For RbMg2AsSe (I-4m2), the goal is a band gap of 1.403 eV, with a tolerance of 0.009 eV. The setting to vary is the biaxial strain in the (001) plane, and each run is an HSE06 calculation in VASP. The structures themselves come from an earlier relaxation with PBEsol. The available runs cover -1.5, -1, -0.5 and 0 % and nothing in between.

A first run at −0.5 % returns 1.376 eV.

The value is below the target. One point gives no direction, so we try −1 % next and get 1.423 eV.

Between −1 % and −0.5 %, neighbours among the available settings, the results bracket the target of 1.403 eV without either landing inside the tolerance. −1 % comes closest, at 1.423 eV. Linear interpolation places the target at about −0.79 %.